Which of 10 crystals of space group P3m1 that contain lead has a mean nearest-neighbour distance of 2.44 Å, within 0.02 Å? The mean nearest-neighbour distance is calculated with r2SCAN in VASP 6.6.1, one candidate at a time.

The known mean atomic masses of the candidates are listed below.

| candidate | mean atomic mass (u) |
|---|---|
| Mg2HgPbSe4 | 97 |
| HgPbTeSe | 154 |
| Ga5GePb2 | 104 |
| Zn5PbS6 | 61 |
| Hg2Pb4SeS5 | 122 |
| HgPb5Te3S3 | 143 |
| Ge4SnPb | 103 |
| Si3Ge4Sn8Pb | 96 |
| Hg2PbTe2S | 149 |
| Si5Ge5Pb2 | 76 |

The search relies on a trend seen in earlier results for crystals of space group P3m1 that contain lead. Those with a higher mean atomic mass mostly have a larger mean nearest-neighbour distance.

For a start, Mg2HgPbSe4 is taken. Its mean nearest-neighbour distance is 2.64 Å.

The value lies above the target, so the next candidate needs a lower mean atomic mass. Zn5PbS6, with 61 u, gives 2.37 Å.

The last two results, on a straight line, point to a mean atomic mass of about 70 u. Among those left, Si5Ge5Pb2 is closest with 76 u. Its result is 2.43 Å.

That matches the target of 2.44 Å, so this is the crystal sought. The search stops here.